### Finding the biaxial strain in the (10-10) plane that gives Cd2SeS (P3m1) the wanted volume per atom

The question for Cd2SeS (P3m1) is at which biaxial strain in the (10-10) plane its volume per atom reaches 28.45 Å³, within 0.03 Å³. I am answering it with PET-OMat-S calculations in UPET. I can only run calculations at the following settings: 0, +0.8, +1.6 and +2.4 %.

At +2.4 % I get 28.64 Å³.

The value so far was too high. Since stretching a crystal usually gives it more volume, I moved to +1.6 %, on the side this points to, and obtained 28.43 Å³.

That is close enough to the target of 28.45 Å³, and the search ends here.